# Search over biaxial strain in the (001) plane for a target volume per atom in SrVBi2 (I4/mmm)

We run the unnamed code with PBEsol at several values of the biaxial strain in the (001) plane until the volume per atom of SrVBi2 (I4/mmm) lies within 0.020 Å³ of 28.828 Å³. We restrict the calculations to the settings -1.5, -1, -0.5 and 0 %, since the setup admits no others.

We begin with a run at 0 %. It gives 28.956 Å³. The current value is too high. Since stretching a crystal usually gives it more volume, the search moves to −1 %, which gives 28.700 Å³.

Drawing a straight line through the last two results, we expect the target at about −0.50 %. The run at −0.5 %, the nearest setting, yields 28.830 Å³. This is close enough to the target of 28.828 Å³, and the protocol ends after three runs.